### Finding a crystal with a chosen net spin moment per atom among crystals of space group Immm

Among 14 crystals of space group Immm, we look for a net spin moment per atom of 0.50 μB, within 0.06 μB. The net spin moment per atom of each candidate is calculated in turn, with PBE in Quantum ESPRESSO 7.5.

From earlier calculations we already know the density of states near the Fermi level of every candidate. These values are collected in the following table.

| candidate | DOS within 0.2 eV of the Fermi level (states/eV per atom) |
|---|---|
| Fe2Ni3 | 0.9 |
| FePb2O3 | 0.4 |
| Ni4Pd | 1.7 |
| Ni3Pd2 | 1.6 |
| Co3Ir2 | 1.3 |
| Sr3Ni2O5 | 0.5 |
| Co3Cu2 | 1.0 |
| Mn2Ru3 | 1.1 |
| Fe2MoB4 | 0.5 |
| Nb2VN3 | 0.6 |
| Hf3V2N5 | 0.5 |
| Fe3Ni2 | 0.8 |
| Co4Pd | 1.1 |
| Zr2VCN2 | 0.5 |

Among crystals of space group Immm, a higher density of states near the Fermi level has mostly gone with a larger net spin moment per atom in earlier results. This tells us where to look first.

For Fe3Ni2, our first candidate, the calculation gives 1.82 μB. To bring the result down, we pick a crystal with a lower density of states near the Fermi level, namely FePb2O3 at 0.4 states/eV per atom. The calculation gives 0.53 μB. This result agrees with 0.50 μB within the tolerance, and the search ends with this crystal after two runs.